Sought here is a crystal among 11 crystals that contain sulfur with an elastic constant C12 of 57.7 GPa, within 2.0 GPa. Values come from PBEsol+D3(BJ) in SIESTA 5.4.2, one candidate at a time.

Known values of the mean nearest-neighbour distance, from earlier calculations, for each candidate:

| candidate | structure | mean nearest-neighbour distance (Å) |
|---|---|---|
| Cs4SeS4 | P-43m | 2.8756 |
| Zn5Te2S3 | I-4m2 | 2.4228 |
| LiCuS | half-Heusler | 2.3453 |
| Zn4CdSe3S2 | I-4m2 | 2.3977 |
| MgHg3Se2S2 | R3m | 2.5464 |
| Cu2S | Pn-3m | 2.0880 |
| Li2CdSnS4 | I-42m | 2.3783 |
| Zn4SeS3 | P-43m | 2.3371 |
| HgS | zinc blende | 2.5397 |
| GaInS2 | R3m | 2.4334 |
| In2SeS | R3m | 2.5901 |

Among crystals that contain sulfur, earlier results show that a larger mean nearest-neighbour distance mostly goes with a lower elastic constant C12, and the choice follows this.

For Zn4CdSe3S2, the first candidate, the elastic constant C12 is 41.0 GPa.

That is too low, so a crystal with a smaller mean nearest-neighbour distance is next: Zn4SeS3, whose mean nearest-neighbour distance is 2.3371 Å. It gives 66.5 GPa.

Linear estimate: a mean nearest-neighbour distance near 2.3580 Å. The closest remaining candidate is LiCuS at 2.3453 Å, which yields 56.6 GPa.

This crystal is the one sought, matching 57.7 GPa. The search ends after three runs.